Searching crystals of space group P2 for a wanted formation energy

The target is a formation energy of -2.428 eV/atom, within 0.100 eV/atom, among 10 crystals of space group P2. Each candidate's formation energy is calculated in turn with PBEsol in VASP.

Earlier calculations already give the mean nearest-neighbour distance of every candidate. They are listed below.

```
candidate	mean nearest-neighbour distance (Å)
Hf2Ti2CN	2.13
ZrHfTi2O8	1.95
ZrTaWSi6	2.56
HfTa2Si2Ge4	2.62
ZrSiO4	1.72
LaScTaNbO8	1.97
Zr2Si3GeO12	1.69
Hf2TiTaO8	2.00
LaYTa2O8	1.99
PdPtTe2Se2	2.58
```

The choice of candidates rests on earlier results for crystals of space group P2: those with a larger mean nearest-neighbour distance mostly have a higher formation energy.

I started with LaYTa2O8. Its formation energy comes out as -3.343 eV/atom.

The value is too low, so a larger mean nearest-neighbour distance is needed. Hf2Ti2CN, at 2.13 Å, gives -1.024 eV/atom.

A straight line through the last two results puts the target at a mean nearest-neighbour distance of about 2.05 Å. Of those left, Hf2TiTaO8 comes nearest (2.00 Å), and it gives -3.266 eV/atom.

The search is finished without a match. Going by the results so far and the rule that guided the search, the mean nearest-neighbour distance of the wanted crystal should lie between 2.00 Å and 2.13 Å, and none of the untried candidates lies in that range. The closest result was that of Hf2TiTaO8, at -3.266 eV/atom. This took three runs in total.